# Searching among crystals of space group I-42m that contain oxygen for a wanted density

Among 9 crystals of space group I-42m that contain oxygen, one with a density of 3.1 g/cm³ is wanted. Results within 0.1 g/cm³ count as a match. The density comes from PBEsol+U calculations in VASP 6.6.1, done for one candidate after another.

The following table gives the mean atomic mass of each candidate, which is already known.

```
candidate  mean atomic mass (u)
Be3CdO4                    25.4
AlCd2AgO4                  53.0
Cu2SnO4                    44.3
Cu2GeO4                    37.7
MgBe3O4                    14.4
Be3CoO4                    18.7
CaBe3O4                    16.4
Cu2SiO4                    31.3
Be3HgO4                    36.5
```

Earlier results for crystals of space group I-42m that contain oxygen show a trend. Those with a higher mean atomic mass mostly have a higher density. We use this to guide the choice. For the first run, I chose Cu2SiO4. Its calculated density is 4.6 g/cm³. Since the value is too high, the search moves to a lower mean atomic mass. The next candidate is CaBe3O4, with 16.4 u. It gives 3.1 g/cm³. The result lies within the tolerance. This crystal is the answer, found after two runs.